This search finds the share of Si replaced by Sn that brings the band gap of Si3N4 (P6_3/m) to 2.456 eV, with a tolerance of 0.200 eV. All runs were done with HSE06 in VASP 6.6.1. The structures used here were first relaxed with r2SCAN. The tabulated values were then calculated on those fixed structures. Only the settings 0, 16.7, 66.7, 83.3 and 100 % can be used here, so any value in between has to be judged from these runs.

Run 1 is at 100 % and yields 1.402 eV. We began at the edge of the range of settings, and the value fell short. The search can only continue on the remaining side, and the next candidate is 66.7 %, giving 2.477 eV. This is acceptably close to the target of 2.456 eV, so the search is complete.